The density of Ca2ZrSnO6 (P4/mmm) depends on the pressure. Runs with PBE in GPAW 26.7.0 are used to find where it comes to 4.791 g/cm³, within 0.010 g/cm³. Runs can only be done at 0, 2.5, 5, 7.5 and 10 GPa. Nothing in between is available.

A first run at 5 GPa gives a value of 4.821 g/cm³. The value so far is too high. Since pressure raises the density, the next run moves to 2.5 GPa, which gives 4.750 g/cm³. Settings 2.5 GPa and 5 GPa are neighbours, and their results enclose 4.791 g/cm³. Both miss the tolerance. The best available choice is 5 GPa, giving 4.821 g/cm³, while a straight line between the two results crosses the target at about 3.9 GPa.